Among 12 crystals of space group Fm-3m, I looked for one with a formation energy of −3.2632 eV/atom (within 0.0900 eV/atom), calculating the candidates one after another with r2SCAN in VASP. For each candidate, the mean nearest-neighbour distance is known from previous calculations and is shown below.

```
candidate   mean nearest-neighbour distance (Å)
Cu3Pt                                     2.539
Na3TlF6                                   2.320
Li8I7Cl                                   2.909
K3BiCl6                                   2.970
Cs2SnCl6                                  2.732
Na2CuPbBr6                                2.847
K2CaMgF6                                  2.194
Cs2ZrI6                                   3.166
La2CrNiO6                                 2.075
Ba2SrSeO6                                 2.103
CaSnF6                                    2.009
K3MoI6                                    3.156
```

Earlier results for crystals of space group Fm-3m show that those with a larger mean nearest-neighbour distance mostly have a higher formation energy, which helps guide the choice of the next candidate. For the first candidate, Cs2ZrI6, the calculated formation energy is −1.6383 eV/atom. As the result lies above the target, the search continues with Cu3Pt, where the mean nearest-neighbour distance is smaller at 2.539 Å, and obtains −0.1068 eV/atom. This is a step away from the target for Cu3Pt, which the rule of thumb did not predict, so the mean nearest-neighbour distance is not the whole story. The search continues with the remaining candidates. Being too high, this calls for a candidate with a mean nearest-neighbour distance that is smaller. CaSnF6, at 2.009 Å, gives −3.3191 eV/atom. CaSnF6 meets the target with −3.3191 eV/atom, after three runs.